Calculations with SevenNet-l3i5 in SevenNet serve to find the biaxial strain in the (001) plane at which the density of Sr2NbRuO6 (I4/m) equals 6.245 g/cm³ within 0.020 g/cm³. Calculations are available only at -4.5, -3, -1.5 and 0 %.

The search starts at 0 %, which gives 5.910 g/cm³. Since stretching a crystal usually lowers its density and the present value is too low, -1.5 % is the natural next setting. It yields 6.016 g/cm³. Drawn through the last two runs, a straight line meets the target at about -4.7 %. The next run is at -4.5 %, the nearest setting, and gives 6.236 g/cm³. This falls within the tolerance, which concludes the search.